**Which of the films with (110) faces had the ionisation energy we wanted**

We had 11 films with (110) faces and wanted one with an ionisation energy of 5.4 eV, give or take 0.1 eV. Each candidate took its own PBEsol calculation in the unnamed plane-wave code, one after the other.

From earlier calculations we already had the mean nearest-neighbour distance of each candidate, listed below.

| candidate | crystal structure | film | mean nearest-neighbour distance (Å) |
|---|---|---|---|
| TaCrO4(110) | I4_1md | 7.0 Å | 1.90 |
| BeSnP2(110) | I-42d | 3.8 Å | 2.19 |
| Sr2SnO4(110) | Cmce | 13.0 Å | 2.14 |
| CdPb4Te5(110) | I4/m | 7.1 Å | 2.93 |
| Sr2HfSiO6(110) | Fm-3m | 8.2 Å | 1.95 |
| CdGeAs2(110) | I-42d | 12.6 Å | 2.47 |
| YSc4AlN6(110) | – | 9 Å, Al at the surface | 2.11 |
| Al3P2N(110) | – | 12 Å, N at the surface | 2.14 |
| ZnMoO4(110) | P2/c | 3.6 Å | 1.78 |
| SnO2(110) | Pbcn | 11.0 Å | 2.02 |
| Cu4SeO(110) | P-43m | 6.6 Å | 1.94 |

We relied on a trend from earlier results for films with (110) faces: a larger mean nearest-neighbour distance mostly came with a lower ionisation energy. Our first calculation was for SnO2(110) and gave an ionisation energy of 7.2 eV. With the result above the target, we chose CdGeAs2(110), which had a larger mean nearest-neighbour distance at 2.47 Å, and got 5.0 eV. That was too low, so the next crystal had a smaller mean nearest-neighbour distance. It was BeSnP2(110), with 2.19 Å, and it gave 5.4 eV. That matched 5.4 eV, which made this the crystal we had been after.